At what biaxial strain in the (001) plane does the density of MgCo2Sn2S2 (C2/m) come to 6.093 g/cm³, within 0.020 g/cm³? To answer this, we carried out PBE calculations with VASP. The setting can take only the values -4.5, -3, -1.5 and 0 %, and no other values were available for the calculations.

We started at -4.5 %, which gives 6.228 g/cm³. At this point the value is too high. It is known that stretching a crystal usually lowers its density. Following this, we chose -1.5 %, which gives 6.056 g/cm³. The values at -4.5 % and -1.5 % lie on either side of the target, so we tried -3 %, which lies between them, and obtained 6.138 g/cm³. None of the settings reaches the target of 6.093 g/cm³ within the tolerance. It lies between the results for the neighbours -3 % and -1.5 %. Of these, -1.5 % is closer, giving 6.056 g/cm³, and a straight line between the two results reaches the target at about -2.2 %.